The question here concerns LiGeBO4 (I-4): what biaxial strain in the (001) plane brings its basal-plane lattice thermal conductivity at 300 K to 16.3 W/(m K), give or take 0.1 W/(m K)? Calculations with PET-OMat-S, carried out in UPET, provide the answer. In answering it, we can draw only on calculations at -0.8, 0, +0.8 and +1.6 %, the settings at which runs are possible.

The first run, at -0.8 %, gives 18.1 W/(m K). The first run already used a setting at one end of the available range, and its value came out too high. Only settings on one side of it are therefore left to try, so the search moves on to 0 %, which gives 17.0 W/(m K). The linear estimate based on the two most recent runs is about +0.51 %. Since +0.8 % is the nearest setting available, we calculate there and find 16.2 W/(m K). The result is close enough to the target value of 16.3 W/(m K) to fall within the tolerance, and the search is complete after three runs.

To close this part, the table below summarizes every run in the sequence in which it was carried out.

```
strain (%)	basal-plane lattice thermal conductivity at 300 K (W/(m K))
-0.8	18.1
0	17.0
0.8	16.2
```